This search goes through 12 crystals that contain fluorine, one at a time, until one shows a maximum zone-centre phonon frequency without LO shift of 307.0 cm⁻¹ within 10.0 cm⁻¹. Method: r2SCAN in the unnamed plane-wave code. Each candidate and its mean nearest-neighbour distance, computed earlier:

\begin{tabular}{lr}
\hline
candidate & mean nearest-neighbour distance (Å) \\
\hline
RbK2Mn2F7 (I4/mmm) & 2.25 \\
Sr2Au2SeSF2 (P4mm) & 2.61 \\
La2AsClF2 (P4mm) & 2.69 \\
BaAgSeF (P4/nmm) & 2.71 \\
La2SbClF2 (P4mm) & 2.73 \\
La2BiClF2 (P4mm) & 2.74 \\
CaF2 (fluorite) & 2.36 \\
LiAuF6 (R-3) & 1.92 \\
MgF2 (rutile) & 1.98 \\
Ag2F (CdI2 type) & 2.46 \\
MnFeF6 (R-3) & 1.91 \\
KZnF3 (cubic perovskite) & 2.19 \\
\hline
\end{tabular}

Among crystals that contain fluorine, a larger mean nearest-neighbour distance has mostly gone with a lower maximum zone-centre phonon frequency without LO shift in earlier results, so that guides which candidate to try.

1. First candidate: BaAgSeF, with a maximum zone-centre phonon frequency without LO shift of 267.6 cm⁻¹.
2. Since the value is too low, Sr2Au2SeSF2 is tried next for its smaller mean nearest-neighbour distance of 2.61 Å. It gives 298.8 cm⁻¹.

The search ends here, with this crystal as the answer.